Density of CoSn (P6/mmm) as a function of strain along [0001] under uniaxial stress

Question: at which strain along [0001] under uniaxial stress does the density of CoSn (P6/mmm) reach 9.073 g/cm³, within 0.020 g/cm³? We answer this with PBEsol calculations in VASP 6.6.1. Runs are only possible at -3, -1.5, 0, +1.5 and +3 %.

The search begins at 0 %, with a result of 8.999 g/cm³. The last result is too low. The relevant physics is that stretching a crystal usually lowers its density. -3 % lies on the side this suggests. Its result is 9.154 g/cm³.

Drawing a straight line through the last two results gives about -1.4 %. The next run is at -1.5 %, the nearest option. The result is 9.078 g/cm³. This value is close enough to the target of 9.073 g/cm³. The search took three runs.